To determine the biaxial strain in the (001) plane that gives FeNi (P4/mmm) a volume per atom of 11.317 Å³ (within 0.007 Å³), I performed calculations with EAM in LAMMPS. Calculations are available only at the following settings: -1, -0.5, 0, +0.5 and +1 %.

A first calculation at 0 % yields 11.334 Å³. It is known that stretching a crystal usually gives it more volume. With the current value too high, this points me towards −1 %, where the result is 11.259 Å³. The target thus lies between the results at −1 % and 0 %, so I tried −0.5 %, which lies between them. It gives 11.299 Å³. Since the results for −0.5 % and 0 % enclose the target of 11.317 Å³ and no setting lies between these two, the search cannot go further, although neither result is within the tolerance. A linear estimate puts the target at about −0.24 %. The best available setting is 0 %, with 11.334 Å³.